Selecting from crystals that contain boron by volume per atom

Calculations with PBE in the unnamed code are used to find which of 11 crystals that contain boron has a volume per atom of 37.8 Å³ to within 0.4 Å³, treating one candidate at a time.

For all candidates, the mean atomic mass is available beforehand, as listed below.

```
candidate	mean atomic mass (u)
Zr3B5 (Pm-3m)	41.0
Ca2BF (P-3m1)	27.5
ScB2P3 (P4/mmm)	26.6
Zr4B (Im-3m)	75.1
ZrB2 (fluorite)	37.6
BN (P4_132)	12.4
BP (Cmmm)	20.9
BAs5 (F-43m)	64.2
Sc4BP3 (P4/mmm)	35.4
B5N (Cmmm)	11.3
MgB2 (P-4m2)	15.3
```

For crystals that contain boron, the volume per atom is mostly larger where the mean atomic mass is higher, according to earlier results. This relation informs the selection.

1. The search starts with MgB2, for which the calculation gives 12.9 Å³.
2. Since the value falls short of the target, the next candidate should have a higher mean atomic mass. The calculation for BAs5, whose mean atomic mass is 64.2 u, gives 37.7 Å³.

This lies within the tolerance, and the crystal is accordingly the one being looked for.